Matching a desired elastic constant C33 within a set of crystals of space group R-3m

The task is to find, among 8 crystals of space group R-3m, a crystal whose elastic constant C33 is 113.66 GPa, allowing a deviation of 10.00 GPa. We calculate the candidates one after another with MACE-MPA-0+D3(BJ) in MACE 0.3.16. We start from earlier calculations, which provide the volume per atom of each candidate. The following table summarizes them.

| candidate | volume per atom (Å³) |
|---|---|
| La2GeI2 | 36.10 |
| Y2AlIn2N5 | 12.46 |
| ZrHf3O8 | 10.85 |
| Cs2ZnS2O6 | 17.16 |
| La2GeCl2 | 29.35 |
| Sc4GaN5 | 10.82 |
| Zr3HfO8 | 11.12 |
| La2GeBr2 | 34.02 |

Within crystals of space group R-3m, earlier results show that the elastic constant C33 is mostly lower when the volume per atom is larger. This observation guides the choice that follows. A first calculation is made for Sc4GaN5. The result is 448.48 GPa. We are above the target, so we look for a larger volume per atom. The choice falls on La2GeCl2, with 29.35 Å³, which gives 34.21 GPa. Since the value is too low, the next candidate should have a smaller volume per atom. We take Cs2ZnS2O6 (17.16 Å³) and find 48.10 GPa. We are below the target, so we look for a smaller volume per atom. The choice falls on Y2AlIn2N5, with 12.46 Å³, which gives 343.51 GPa. At this point the search has no crystal to propose. With 113.66 GPa as the goal, the results so far and the rule we followed indicate a volume per atom between 12.46 Å³ and 17.16 Å³ for the wanted crystal. None of the remaining candidates has a value in that range. For reference, the closest result was that of Cs2ZnS2O6, at 48.10 GPa.